# Finding the pressure that gives CaSnB2O6 (R-3) a chosen lattice parameter c

At which pressure does the lattice parameter c of CaSnB2O6 (R-3) reach 15.61 Å, within 0.04 Å? We answer this with calculations using PBEsol in ABINIT 10.8.3. Runs can be done at 0, 3, 6 and 12 GPa, and at no other setting.

Starting at 0 GPa, the calculation gives 16.06 Å. The next run uses 3 GPa and gives 15.82 Å. This choice follows from two facts: the value so far is too high, and pressure usually shortens the lattice parameters.

A linear estimate from the last two runs puts the target near 5.6 GPa. We use the closest available setting, 6 GPa. It gives 15.59 Å. This is within the tolerance, so the search ends.